Among 13 crystals that contain selenium, we want one with a quasiparticle mass enhancement of 1.579, give or take 0.030. The calculations use PBEsol+DMFT in w2dynamics 1.1.5 on the bands of Quantum ESPRESSO 7.5 and treat one candidate per run. The relaxation of the structures was carried out with r2SCAN+D3(BJ), before the calculations reported here. DMFT describes the paramagnet at 600 K.

The following table gives the maximum instantaneous d-shell moment for each candidate, as obtained in earlier calculations.

```
candidate         max. instantaneous moment of a d shell (μB)
NiPt2Se6 (R-3)                                          1.099
VSnSe4 (P2/m)                                           2.014
VSe2 (R3m)                                              1.923
RuSe4 (C2/m)                                            1.365
Nb3ReSe8 (Cm)                                           1.712
VSn3Se8 (P-3m1)                                         2.102
VSe2 (CdI2 type)                                        1.929
NiSe2 (P6_3mc)                                          1.002
V2Se (P4/nmm)                                           1.903
ZrHfV2Se8 (C2/m)                                        2.031
TiNbSe (P4/nmm)                                         1.736
NbSe2 (P6_3/mmc)                                        1.712
TiSe2 (R-3m)                                            1.466
```

Among crystals that contain selenium, a larger maximum instantaneous d-shell moment has mostly gone with a larger quasiparticle mass enhancement in earlier results, and the search uses this to choose the next candidate.

1. Our first calculation, for TiNbSe, gives a quasiparticle mass enhancement of 1.142.
2. The target lies above this result, so the search continues with VSn3Se8, which has a larger maximum instantaneous d-shell moment of 2.102 μB. It yields 1.986.
3. Drawing a straight line through the last two results, we expect the target near a maximum instantaneous d-shell moment of 1.926 μB. The closest remaining candidate is VSe2 (R3m) at 1.923 μB, which gives 1.599.

Its result is within the tolerance, so the search stops here with this crystal as the answer.